## AlInAsP (Pmm2): setting the in-plane stress by biaxial strain in the (001) plane

Goal of this search: an in-plane stress of 1.18 GPa for AlInAsP (Pmm2), with a tolerance of 0.30 GPa. The setting varied is biaxial strain in the (001) plane. Calculations use PBE in VASP. The choice of settings is fixed. Calculations can be done at -3, -1.5, +1.5 and +3 %, and at no other values.

At +3 %, the first run gives 2.61 GPa. We know that more stretching needs more tensile stress. The current value is too high. This points to +1.5 % as the next setting. The result is 1.37 GPa. It meets the tolerance. In total the search took two runs.